### Which share of Si replaced by Ga gives Si6GeC5 (Pmm2) the wanted lattice parameter b

The lattice parameter b of Si6GeC5 (Pmm2) depends on the share of Si replaced by Ga. Which share of Si replaced by Ga gives 9.802 Å, within 0.006 Å? PBEsol calculations in the unnamed plane-wave code are used to find out. Runs are available only at 0, 4.17, 8.33 and 16.67 %.

Starting at 4.17 % gives 9.827 Å. The result is too high. One point does not give a direction. So the next run is at 16.67 %, giving 9.786 Å.

The last two runs, joined by a straight line, point to about 11.8 %. The closest available setting is 8.33 %, which gives 9.801 Å. This is within the tolerance. The search ends.